### On the dependence of the mean nearest-neighbour distance of GeSnO4 (Cmmm) on strain along [010] under uniaxial stress

For GeSnO4 (Cmmm), we seek the strain along [010] under uniaxial stress that brings the mean nearest-neighbour distance to 1.9211 Å, allowing a deviation of 0.0004 Å. The values come from VASP calculations with r2SCAN. Calculations are available at -1.2, 0, +1.2 and +2.4 % and at no other settings.

The search opens with a run at 0 %, which gives 1.9238 Å.

So far the result is too high. It is known that stretching a crystal usually moves its atoms apart, and this points the search toward -1.2 %. The value there is 1.9210 Å.

The run at -1.2 % gives 1.9210 Å, which meets the target. In all, two runs were needed.